Searching crystals that contain oxygen for a wanted formation energy

The goal is to find, among 8 crystals that contain oxygen, one with a formation energy of −2.057 eV/atom to within 0.040 eV/atom. We compute the formation energy candidate by candidate, using optB88-vdW in VASP 6.6.1. What we have to start with is the mean atomic mass of each one:

```
candidate  structure  mean atomic mass (u)
Ca2GaSbO6     P4/mmm                  36.8
Ge3SnO8         Immm                  38.7
KLiNb2O6          R3                  32.8
Ba3GaO         Pm-3m                  99.5
GeSnO4        I4_1md                  42.6
AgBiO2          P4mm                  87.2
Ba2GaSbO6     P4/mmm                  56.2
ZrHfSO         P-6m2                  79.4
```

We can lean on earlier results here. For crystals that contain oxygen, a higher mean atomic mass mostly comes with a higher formation energy.

The search opens with Ba2GaSbO6, with a formation energy of −2.420 eV/atom. The result lies below the target. The next candidate therefore has a higher mean atomic mass, namely ZrHfSO at 79.4 u, and gives −2.076 eV/atom. That matches −2.057 eV/atom, so the search ends here after two runs.